**Crystals of space group P3m1 screened by mean nearest-neighbour distance**

Calculations with SevenNet-0 in SevenNet were made for one candidate after another, to find among 12 crystals of space group P3m1 one with a mean nearest-neighbour distance of 2.66 Å within 0.02 Å. The mean atomic mass was already known for every candidate, as listed below.

| candidate | mean atomic mass (u) |
|---|---|
| TiNb2Co8W | 74.08 |
| Zn6TeSe5 | 76.23 |
| Hg2SeS | 128.05 |
| TaW2MoN4 | 87.58 |
| ZrNb2Mn8Al | 61.96 |
| MgZn7O8 | 38.12 |
| Al2Cu2Ag2Au3 | 109.75 |
| LaScO3 | 46.37 |
| YBiO3 | 69.18 |
| Hg3TeSeS | 140.07 |
| CoNiSi | 48.57 |
| ZnCdSe2 | 83.93 |

The choice of candidates followed earlier results for crystals of space group P3m1, in which a higher mean atomic mass mostly came with a larger mean nearest-neighbour distance.

1. The first candidate, Zn6TeSe5, gave a mean nearest-neighbour distance of 2.50 Å.
2. A result that low called for a higher mean atomic mass. The next candidate, Al2Cu2Ag2Au3, with a mean atomic mass of 109.75 u, gave 2.65 Å.

This was the crystal that had been looked for, and the search ended.